I looked for one of 12 crystals that contain cadmium with a longitudinal speed of sound of 2.9 km/s within 0.1 km/s, calculating the candidates one by one with PBEsol in Quantum ESPRESSO. The table below gives the mean nearest-neighbour distance for each candidate, taken from earlier calculations.

```json
[
  {"candidate": "MgCdS2 (P3m1)", "mean nearest-neighbour distance (Å)": 2.47},
  {"candidate": "HgCdSe2 (Pmn2_1)", "mean nearest-neighbour distance (Å)": 2.64},
  {"candidate": "AlInCdSe4 (I-4)", "mean nearest-neighbour distance (Å)": 2.47},
  {"candidate": "TiCd2SnO6 (R3)", "mean nearest-neighbour distance (Å)": 2.02},
  {"candidate": "Ta2Cd2O7 (Fd-3m)", "mean nearest-neighbour distance (Å)": 2.04},
  {"candidate": "AlCd2CuSe4 (I-4)", "mean nearest-neighbour distance (Å)": 2.46},
  {"candidate": "BaCd (CsCl type)", "mean nearest-neighbour distance (Å)": 3.60},
  {"candidate": "Cd6Te3Se2S (P3m1)", "mean nearest-neighbour distance (Å)": 2.67},
  {"candidate": "CdHgS2 (Cm)", "mean nearest-neighbour distance (Å)": 2.53},
  {"candidate": "Zn3CdO4 (P-43m)", "mean nearest-neighbour distance (Å)": 2.00},
  {"candidate": "Cd2TeSe (P3m1)", "mean nearest-neighbour distance (Å)": 2.68},
  {"candidate": "ZnGa4CdO8 (F-43m)", "mean nearest-neighbour distance (Å)": 2.00}
]
```

Within crystals that contain cadmium, earlier results point to a lower longitudinal speed of sound for those with a larger mean nearest-neighbour distance in most cases, so I used that as a guide.

I started with AlInCdSe4, which came out at 3.4 km/s.

Since the result is above the target, I picked HgCdSe2, whose mean nearest-neighbour distance is larger, at 2.64 Å. It came out at 3.2 km/s.

Being above the target, this pointed towards a larger mean nearest-neighbour distance, so I took Cd2TeSe next, with a mean nearest-neighbour distance of 2.68 Å, and got 3.3 km/s.

The result for Cd2TeSe moved away from the target, against the rule of thumb, so the mean nearest-neighbour distance is clearly not all that counts. Since the result is above the target, I picked BaCd, whose mean nearest-neighbour distance is larger, at 3.60 Å. It came out at 2.8 km/s.

This crystal fits the target, so no further candidates needed checking.